Search among crystals that contain lithium for a given effective hole mass

Among 9 crystals that contain lithium, the workflow seeks one with an effective hole mass within 0.04 mₑ of 0.23 mₑ, calculating the effective hole mass with PBE in ABINIT for one candidate at a time. From earlier calculations, the candidates have the following values of minimum direct gap:

```
candidate	minimum direct gap (eV)
Li2HfWO6 (R3)	3.19
Li3Bi (Fm-3m)	0.92
LiTeH (Pmc2_1)	2.07
Li2ScAsS4 (C2/m)	1.89
LiAg3O2 (Ibam)	0.76
Li2S (antifluorite)	4.24
Li3PSe2S2 (Fmm2)	1.79
Li3As (P6_3/mmc)	1.75
LiGaS2 (R3m)	1.63
```

Within crystals that contain lithium, candidates with a larger minimum direct gap have mostly shown a larger effective hole mass in earlier results, which directs the selection. Run 1: Li3PSe2S2, giving 1.47 mₑ. Next, with a smaller minimum direct gap: Li3Bi (0.92 eV), giving 0.22 mₑ. Li3Bi meets the target with 0.22 mₑ.